## Finding the pressure that gives MgSiAs2 (I-42d) a chosen lattice parameter a

Our goal: tune the pressure until the lattice parameter a of MgSiAs2 (I-42d) comes to 5.8872 Å, to within 0.0040 Å. Each run is a PET-MAD-S 1.6 calculation done in UPET. The settings we can run are 0, 0.5, 1 and 2 GPa, and those are the only ones available to us.

We begin at 0 GPa, which gives 5.9240 Å. The value so far is too high. We know that pressure usually shortens the lattice parameters, so the next setting should be on the side this points to. That is 1 GPa, and it gives 5.9003 Å. The linear estimate from the last two runs is about 1.55 GPa. We take 2 GPa, the nearest setting we have, which gives 5.8792 Å. No setting hits the target here. The neighbours 1 GPa and 2 GPa bracket 5.8872 Å, yet both miss by more than the tolerance. The nearest result comes from 2 GPa, at 5.8792 Å, and a straight line between the two puts the crossing near 1.62 GPa.